We seek the isotropic strain at which C (diamond) has a band gap of 4.28 eV, to within 0.01 eV, and we use r2SCAN in the unnamed code to find it. The setting must come from the list 0, +0.5, +1, +1.5, +2, +2.5 and +3 %, as these are the only values at which a run is possible.

We start the search at 0 %, which gives 4.36 eV.

With the first run at the outermost setting and its value too high, all remaining settings lie on a single side. The calculation therefore continues with +1.5 %, which yields 4.26 eV.

A straight line through the two latest runs meets the target near +1.20 %. The closest setting on offer is +1 %. It returns 4.29 eV.

Here the result reaches the target of 4.28 eV within the tolerance, and the search ends.

For reference, the next table gathers all of these runs in the sequence in which they were performed.

| strain (%) | band gap (eV) |
|---|---|
| 0 | 4.36 |
| 1.5 | 4.26 |
| 1 | 4.29 |